**Search for a target minimum direct gap among crystals of space group C2/m**

Which of 12 crystals of space group C2/m has a minimum direct gap of 0.52 eV, within 0.10 eV? To answer this, the minimum direct gap is computed for each candidate in turn, with r2SCAN+rVV10 in the unnamed code.

The table below lists the volume per atom of each candidate as obtained in earlier calculations.

```
candidate   volume per atom (Å³)
As2Te3                     29.19
Na2Nb4O11                  14.28
As2S3                      21.79
Pb7SeS6                    26.60
Mg4HfTiO8                  11.13
As2Se3                     24.15
Lu2Si2O7                   12.44
Sc6GaN7                    11.05
Sr2Sb2S3O2                 21.57
ZrSeS                      24.31
SnBiSbTe4                  33.36
TiPtS4                     19.44
```

The choice was guided by a trend found in earlier results for crystals of space group C2/m: where the volume per atom is larger, the minimum direct gap is mostly smaller.

The first candidate is TiPtS4, with a calculated minimum direct gap of 0.64 eV.

This result is too high, so a crystal with a larger volume per atom is taken next: Sr2Sb2S3O2, with 21.57 Å³. It gives 1.41 eV.

The result for Sr2Sb2S3O2 moved away from the target, contrary to the rule of thumb, so the volume per atom does not alone determine the outcome. The search continues. To lower the result, a candidate with a larger volume per atom is selected: Pb7SeS6 (26.60 Å³), giving 0.58 eV.

Its value lies within the tolerance, and it is thus the crystal sought.